**Which biaxial strain in the (100) plane gives CoNiB (Fmmm) the required density**

We search for the biaxial strain in the (100) plane that brings the density of CoNiB (Fmmm) to 8.82 g/cm³ within 0.02 g/cm³, using PBEsol in VASP. We can run calculations only at -3.6, -2.4, -1.2 and 0 %.

At 0 %, the first run yields 8.48 g/cm³. The current result is too low, and stretching a crystal usually lowers its density. The search therefore tries −2.4 % next and obtains 8.71 g/cm³.

The straight line through the two latest runs hits the target at about −3.5 %. We take −3.6 %, the nearest setting, and obtain 8.81 g/cm³. This is close enough to 8.82 g/cm³ to meet the tolerance, so no further runs follow.